The target was a bulk modulus of 77 GPa, within 6 GPa, among 11 crystals of the Cu3Au type. Each candidate was calculated separately with PBE in CP2K.

The mean nearest-neighbour distance of each candidate was known from earlier calculations and is listed in the table below.

<table>
<tr><th>candidate</th><th>mean nearest-neighbour distance (Å)</th></tr>
<tr><td>Ti3Pd</td><td>2.858</td></tr>
<tr><td>YAl3</td><td>3.015</td></tr>
<tr><td>ZrHg3</td><td>3.150</td></tr>
<tr><td>HgPd3</td><td>2.870</td></tr>
<tr><td>Al3Ni</td><td>2.716</td></tr>
<tr><td>MgZr3</td><td>3.182</td></tr>
<tr><td>Co3Mo</td><td>2.539</td></tr>
<tr><td>YIn3</td><td>3.294</td></tr>
<tr><td>YGa3</td><td>3.032</td></tr>
<tr><td>GaPt3</td><td>2.788</td></tr>
<tr><td>Pd3Ge</td><td>2.791</td></tr>
</table>

For crystals of the Cu3Au type, earlier results showed that the bulk modulus was mostly lower where the mean nearest-neighbour distance was larger. The search made use of this. The search started with ZrHg3, for which the result was 84 GPa. The result exceeded the target, and MgZr3, whose mean nearest-neighbour distance was 3.182 Å, was chosen for its larger mean nearest-neighbour distance. It gave 80 GPa. With this result, the crystal that had been sought was found after two runs.